The task is to find the biaxial strain in the (0001) plane that gives NaN3 (R-3m) a minimum direct gap of 5.73 eV. The result may differ from the target by 0.01 eV. Each run uses HSE06@PBE in GPAW 26.7.0. All structures had already been relaxed with r2SCAN. This is a different method from the one used for the values. Runs can be carried out at -1.6, -0.8, 0, +0.8 and +1.6 % and at no other settings.

At −1.6 %, the first run gives 5.70 eV. The first run was made at a setting at one end of the range, and its value was too low, so only settings on one side remain. The next run therefore uses 0 %, which gives 5.77 eV. Drawing a straight line through the last two results gives about −0.91 % for the target. The nearest setting available is −0.8 %. It yields 5.73 eV. The result lies within the tolerance. The search took three runs in total.

The table below gives each run in turn. The sequence matches the order of the work.

```
strain (%)  minimum direct gap (eV)
−1.6                           5.70
0                              5.77
−0.8                           5.73
```